The aim here is to find the pressure that gives YAs (rock salt) a mean nearest-neighbour distance of 2.8578 Å, within 0.0020 Å. All runs use PET-OMAD-S, in UPET. Runs are available only at 0, 1.5, 3 and 4.5 GPa.

A first run is made at 0 GPa. The result is 2.8747 Å.

The result so far is too high. Since pressure usually brings the atoms closer together, the next setting is 1.5 GPa. It gives 2.8583 Å. This lies close enough to the target of 2.8578 Å. The search stops after two runs.